### Identifying a candidate with the required longitudinal speed of sound among crystals that contain silicon

Using UPET with PET-MAD-S 1.6, the longitudinal speed of sound is calculated for candidates from 12 crystals that contain silicon, one at a time, until one reaches 6.37 km/s within 0.10 km/s.

The candidates, with their previously known mean atomic masses, are these:

| candidate | mean atomic mass (u) |
|---|---|
| BaSrSi4 (P2/m) | 56 |
| SiGe4SnN8 (I-4) | 39 |
| Ti2WMoSi4Ge4 (C2) | 65 |
| Si6GeSn3C2 (P3) | 52 |
| Ti3NbSi4 (Pm) | 44 |
| CdCu2SiSe4 (I-4) | 73 |
| TiNbSi2 (Pmmm) | 49 |
| VSiC2 (P3m1) | 26 |
| Si2GeSn2 (R3m) | 73 |
| TiVSi4 (Amm2) | 35 |
| Si8Ge7C (C2) | 47 |
| HfTaSi (Pnma) | 129 |

The choice is guided by earlier results for crystals that contain silicon, in which a higher mean atomic mass usually accompanies a lower longitudinal speed of sound.

The search starts with Ti3NbSi4, which gives 7.66 km/s. With the value above the target, a candidate with a higher mean atomic mass is needed, and Ti2WMoSi4Ge4 (65 u) gives 6.44 km/s. This crystal is therefore the one being looked for.